The question here is at which biaxial strain in the (001) plane the density of HfWO5 (Pm) reaches 8.01 g/cm³, within 0.02 g/cm³. I answered it with PBEsol calculations in VASP. The calculations can only be done at -1, 0, +1 and +2 %.

I started at 0 %. This gives 8.24 g/cm³. So far the result is too high. Since stretching a crystal usually lowers its density, the next setting should be +2 %. The run with +2 % gives 8.01 g/cm³. The target of 8.01 g/cm³ is met within the tolerance. The search took two runs.